At which strain along [001] under uniaxial stress does the mean nearest-neighbour distance of BN (zinc blende) come to 1.5565 Å, within 0.0007 Å? This is answered with calculations in CP2K, using LDA. Runs can be carried out at -1, 0, +1 and +2 % and at no other settings.

The search starts at 0 %. The result is 1.5516 Å. The current value is too low. From physics, stretching a crystal usually moves its atoms apart. The search therefore moves to +2 %. This run gives 1.5585 Å. The last two runs define a straight line. That line meets the target at about +1.4 %. The next run is at the nearest available setting, +1 %, and gives 1.5550 Å. Settings +1 % and +2 % sit next to each other in the range. Their results bracket the target of 1.5565 Å. Yet both are outside the tolerance. We report +1 % as the closest, with 1.5550 Å. A linear estimate between them gives about +1.4 %.

The following table collects every run described so far. The rows follow the order of the calculations.

\begin{tabular}{lr}
\hline
strain (\%) & mean nearest-neighbour distance (Å) \\
\hline
0 & 1.5516 \\
2 & 1.5585 \\
1 & 1.5550 \\
\hline
\end{tabular}